The aim is to find the biaxial strain in the (100) plane at which PbZrO3 (Amm2) has a minimum direct gap of 2.65 eV, to within 0.01 eV. I use PBEsol in Quantum ESPRESSO 7.5. Runs are available at -3, -1.5, 0, +1.5 and +3 % and at no other settings.

Starting at +1.5 %, I get 2.92 eV. This is too high. A single run does not tell me the direction, so I add a run at -1.5 % and get 2.77 eV. From a straight line through the last two points, the target lies at roughly -3.9 %. I use -3 % and get 2.66 eV. This result lies within the tolerance of the target, and I stop after three runs.